For SiGeO4 (I4_1md), the minimum direct gap should reach 2.789 eV, within 0.020 eV. The task is to find the strain along [001] under uniaxial stress at which this happens. Each run is a revPBE calculation in GPAW 26.7.0. A relaxation with PBEsol was done first. The calculations here use the resulting structures. The calculations can only be done at -2, -1, 0, +1 and +2 %.

I started at 0 %. This gives 2.888 eV.

The first result is too high. It is not yet clear which way to go. To find out, a run at +1 % follows. It gives 2.776 eV. This result is within the tolerance of the target. The search ends here.